## Screening of crystals of space group Imma for a target volume per atom

We sought, among 12 crystals of space group Imma, a crystal with a volume per atom of 9.8 Å³, within 0.4 Å³. The volume per atom was calculated for one candidate at a time with PBEsol in VASP.

For all candidates, the mean atomic mass is available beforehand, as listed below.

| candidate | mean atomic mass (u) |
|---|---|
| LuAlO3 | 49.99 |
| CsNbWO6 | 56.18 |
| FeCoB2 | 34.10 |
| ZrHfC2 | 73.43 |
| AlGaO3 | 28.94 |
| Zr4SiC | 67.50 |
| WS3 | 70.00 |
| YVO3 | 37.57 |
| InAg | 111.34 |
| Mg2ZrO4 | 29.12 |
| MgZnO2 | 30.42 |
| AlCuSnO4 | 39.03 |

Among crystals of space group Imma, a higher mean atomic mass has in earlier results mostly gone with a larger volume per atom. The selection of candidates was guided accordingly.

The calculation for ZrHfC2, the first candidate, gives 12.5 Å³. Since the result is too high, a candidate with a lower mean atomic mass was selected, namely CsNbWO6 (56.18 u), which gives 15.6 Å³. For CsNbWO6, the value departs from the target instead of approaching it. The mean atomic mass alone therefore does not account for the trend. Being above the target, this result points to a lower mean atomic mass. AlGaO3, with 28.94 u, was therefore calculated next and gives 9.2 Å³. From the last two results, a linear estimate gives a mean atomic mass of approximately 31.49 u. Among the candidates not yet calculated, MgZnO2 (30.42 u) is nearest, and its value is 9.6 Å³. Its value matches the target of 9.8 Å³ within the tolerance, so this is the crystal being looked for.